We look for the share of As replaced by P that brings the Young's modulus of AlGaIn2As4 (Cm) to 78 GPa, with a tolerance of 1 GPa. The calculations use PET-OMAD-S as implemented in UPET 0.3.1. We can run calculations at 0, 25, 75 and 100 %, and at no other settings.

Our first run is at 75 % and gives 86 GPa.

Since the result is too high and the direction is not yet known, a second run at 25 % is needed. It yields 78 GPa. This is close enough to the target of 78 GPa, within the tolerance, and the search ends after two runs.